Which of the 17 crystals that contain phosphorus has a Debye temperature of 518 K? A result within 10 K is accepted, and the Debye temperature is obtained for each candidate separately from optB88-vdW calculations in CP2K 2026.2.

The mean nearest-neighbour distance of each candidate is known from earlier calculations and is listed in the table below.

```
candidate    structure  mean nearest-neighbour distance (Å)
PdP2              Pa-3                                2.279
AlP        zinc blende                                2.383
GaBP2            P-4m2                                2.130
GaP        zinc blende                                2.391
NbP             I4_1md                                2.552
GaAlP2           P-4m2                                2.381
Al3BAs2P2         P3m1                                2.270
AlIn2Sb2P        I-4m2                                2.669
Al3As2P          I-4m2                                2.439
AlInAsP           P3m1                                2.504
ZnGeSbP     I2_12_12_1                                2.494
TaP             I4_1md                                2.539
Al3GaSb3P          R3m                                2.544
Al2PN             P3m1                                2.036
Al4As3P          P-43m                                2.434
TaP            WC type                                2.546
TaP          rock salt                                2.536
```

Among crystals that contain phosphorus, a larger mean nearest-neighbour distance has mostly been found to go with a lower Debye temperature. The choice of candidates is guided accordingly.

GaAlP2 is calculated first. The result is 477 K.

Since the result falls short of the target, the next candidate should have a smaller mean nearest-neighbour distance. PdP2 is chosen (2.279 Å), and 512 K is obtained.

The crystal sought has thus been found, after two runs.